Runs with HSE06 in Quantum ESPRESSO 7.5 are used to find the pressure at which LiZnPS4 (I-4) has a band gap of 3.55 eV, to within 0.01 eV. Each structure had first been relaxed with PBEsol. Calculations are available only at the following settings: 0, 1.5, 3 and 4.5 GPa.

The first run, at 3 GPa, gives 3.64 eV. This is too high, and one run does not show which way to move, so a second run is made at 1.5 GPa. It gives 3.72 eV.

On a straight line through the two latest runs, the target falls at about 4.7 GPa. At 4.5 GPa, the nearest setting, the value is 3.56 eV. This value is acceptable, being within the tolerance, and the search concludes with three runs in all.